Here we have 10 films that contain caesium, and we want the one whose electron affinity is 0.967 eV, give or take 0.100 eV. The electron affinity of each candidate gets calculated with r2SCAN in VASP 6.6.1, one after the other. Just so it's clear where the structures come from, they had been relaxed with PBEsol beforehand, not with the method used for these values.

Earlier calculations have the band gap for all the candidates, listed below.

\begin{tabular}{lrrr}
\hline
candidate & crystal structure & film & band gap (eV) \\
\hline
Cs2RbKS6(010) & Cm & 15.3 Å & 1.740 \\
CsPbI3(010) & Pnma & 7.1 Å & 2.841 \\
Cs2TeI6(111) & Fm-3m & 20.1 Å & 1.571 \\
Cs2GeCl6(111) & Fm-3m & 17.7 Å & 2.700 \\
Cs5Sr2Sb3(100) & I4/mmm & 11.7 Å & 0.380 \\
CsKBr2(11-20) & – & 7 Å, Cs at the surface & 4.603 \\
Cs2TiPCl(11-20) & P-6m2 & 4.3 Å & 1.025 \\
CsI(001) & rock salt & 7.6 Å & 4.697 \\
CsRbCl2(110) & P4/mmm & 13.5 Å & 5.325 \\
CsKZn2P2(11-20) & – & 8 Å, Cs at the surface & 1.643 \\
\hline
\end{tabular}

Because earlier results for films that contain caesium show a larger band gap mostly paired with a smaller electron affinity, the band gap guides which candidate to try.

Starting with Cs2TiPCl(11-20), we get an electron affinity of 1.921 eV.

The result exceeds the target, and the search turns to a larger band gap. The choice is Cs2GeCl6(111), at 2.700 eV, which yields 4.173 eV.

Here the rule of thumb fails, since Cs2GeCl6(111) ends up further from the target, so something besides the band gap plays a part. Since the value is too high, we choose CsRbCl2(110), whose band gap is larger at 5.325 eV. The result is 0.717 eV.

Taking a straight line through the last two results, the target lands at a band gap near 5.135 eV, so we try CsI(001), at 4.697 eV, and get 1.001 eV.

That matches 0.967 eV, so the search ends here after four runs.